The question is which pressure gives ScZnInO4 (R3m) a volume per atom of 12.54 Å³, within 0.03 Å³. It is answered by calculations with PBEsol, carried out in VASP 6.6.1. Calculations are available only at the following settings: 0, 2, 4 and 8 GPa.

The first setting tried is 0 GPa, and the value there is 12.60 Å³. The next run uses 4 GPa and gives 12.30 Å³. This choice follows from the value so far being too high, since pressure lowers the volume per atom.

Since the target falls between the values at 0 GPa and 4 GPa, 2 GPa is tried next. It gives 12.44 Å³. Neither 0 GPa nor 2 GPa, which are neighbouring settings, gives a result within the tolerance, although the target of 12.54 Å³ lies between their values. The better of the pair is 0 GPa, giving 12.60 Å³. Interpolating linearly, the target would be met at about 0.8 GPa.